**Locating the pressure at which AlNiCu (Imma) attains a given lattice parameter c**

For AlNiCu (Imma), the question is which pressure brings the lattice parameter c to 6.56 Å, within 0.01 Å. This is answered by calculations with r2SCAN in the unnamed code. Runs are limited to 0, 1.5, 3, 4.5 and 6 GPa, and no intermediate settings are available.

At 0 GPa, the starting point, the result is 6.64 Å. So far the value is too high. It is known that pressure usually shortens the lattice parameters. The search therefore moves to 1.5 GPa, which gives 6.62 Å. The last two results define a straight line that meets the target at about 6.0 GPa. At 6 GPa, the nearest setting available, the value is 6.56 Å. The result is within the tolerance of the target value, so no further runs are needed.